I want the pressure at which the lattice parameter c of ZnSe (wurtzite) reaches 6.6279 Å, within 0.0030 Å. I calculate it with PBE in GPAW 26.7.0. I have no settings other than 0, 0.5, 1 and 2 GPa to work with.

I start at 1 GPa. It gives 6.6097 Å. Current result: too low. Because pressure usually shortens the lattice parameters, the next setting is 0.5 GPa. It gives 6.6270 Å. That is within the tolerance, so I stop here.